# Finding a crystal with a chosen minimum direct gap among crystals that contain lead

The question: which of 12 crystals that contain lead has a minimum direct gap of 0.84 eV, within 0.10 eV? The minimum direct gap is calculated with HSE06 in the unnamed plane-wave code, one candidate at a time. The geometries come from an earlier relaxation with PBE. Each candidate's mean atomic mass is known in advance, as follows:

| candidate | structure | mean atomic mass (u) |
|---|---|---|
| ZrTi2Pb3O9 | P4mm | 64 |
| ZrTiPb2O6 | I4/m | 65 |
| Zn2Pb2Te3Se | R3m | 126 |
| SrZrTiPbO6 | I-4 | 53 |
| Hf3Pb3N8 | Imm2 | 91 |
| CaTi2PbO6 | P4/mmm | 44 |
| ZnHg2Pb3Te6 | P3m1 | 154 |
| Mg2PbSe2S | P-3m1 | 74 |
| SiGe2Pb3C6 | P31m | 72 |
| SnPb6Se7 | I4/mmm | 137 |
| CaSn2PbO6 | P4/mmm | 58 |
| TiSnPb2O6 | I4mm | 68 |

Earlier results on crystals that contain lead help here. Where the mean atomic mass is higher, the minimum direct gap is mostly smaller. The next candidate is chosen on this basis. First candidate: TiSnPb2O6, with a minimum direct gap of 3.31 eV. Above the target, so we move to a higher mean atomic mass. Zn2Pb2Te3Se (126 u) yields 1.69 eV. Too high. The next choice is ZnHg2Pb3Te6, whose mean atomic mass is higher, at 154 u. Its result is 0.83 eV. This crystal is the one sought. The search took three runs.